The biaxial strain in the (110) plane at which TiAlIrRu (P4mm) reaches a target density

Calculations with PBE in Quantum ESPRESSO 7.5 were used to find the biaxial strain in the (110) plane at which TiAlIrRu (P4mm) has a density of 10.279 g/cm³, within 0.020 g/cm³. Runs can be performed at 0, +1.2, +2.4 and +3.6 %, and at no other setting.

A first calculation at 0 % yielded 10.741 g/cm³. So far the result is too high. It is known that stretching a crystal usually lowers its density. The search therefore moves to +1.2 %. There the value is 10.581 g/cm³. A linear estimate from the last two runs places the target near +3.5 %. We used the nearest available setting, +3.6 %, and obtained 10.275 g/cm³. This lies within the tolerance of the target value. No further runs are needed.